Tuning of Si4GeSnN8 (Pm) toward a target density by means of the strain along [001] under uniaxial stress

The question addressed here is which strain along [001] under uniaxial stress yields a density of 4.243 g/cm³ for Si4GeSnN8 (Pm), within 0.007 g/cm³. It is answered by GFN1-xTB calculations in tblite 0.8.0. The settings accessible to the calculations are restricted to -3, -1.5, 0, +1.5 and +3 %.

The search is started at 0 %, which yields 4.207 g/cm³.

Because stretching a crystal usually lowers its density, and the current value is too low, the search was moved to -1.5 %. There, 4.241 g/cm³ was obtained.

This is within the tolerance of the target, 4.243 g/cm³, and the search was ended after two runs.